Search over share of Ba replaced by Sr for a prescribed transverse speed of sound of BaLiP (P6_3/mmc)

At which share of Ba replaced by Sr does BaLiP (P6_3/mmc) attain a transverse speed of sound of 2.788 km/s, within a tolerance of 0.030 km/s? Calculations with PET-OMAD-S in UPET 0.3.1 are used to answer this. Calculations are available only at the following settings: 0, 25, 50, 75 and 100 %.

Starting at 50 %, the value obtained is 2.919 km/s. The value exceeds the target, but one run alone does not indicate the direction of change. A second calculation at 100 % gives 3.305 km/s. A straight line through the last two runs reaches the target at about 33 %. The nearest available setting is 25 %, which gives 2.808 km/s. With 2.808 km/s at 25 %, the target is reached, and no further runs are required.